The question is which share of Te replaced by Se gives AlAgTe2 (I-42d) a density of 5.12 g/cm³, within 0.03 g/cm³. Runs at several settings with PBEsol in the unnamed plane-wave code answer it. For reference, the available settings are 0, 50, 75 and 100 %, and no others.

A first run is made at 75 %. The result is 5.18 g/cm³. With the value too high and only one point so far, we add a run at 50 %, which gives 5.27 g/cm³. The last two points define a straight line that meets the target at about 92 %. At 100 %, the closest available setting, the value is 5.05 g/cm³. The search stops here with no setting found. The target of 5.12 g/cm³ falls between the results for the neighbouring settings 75 % and 100 %, but both miss the tolerance. The closest result is 5.18 g/cm³, for 75 %. Between them, a straight line reaches the target at about 87 %.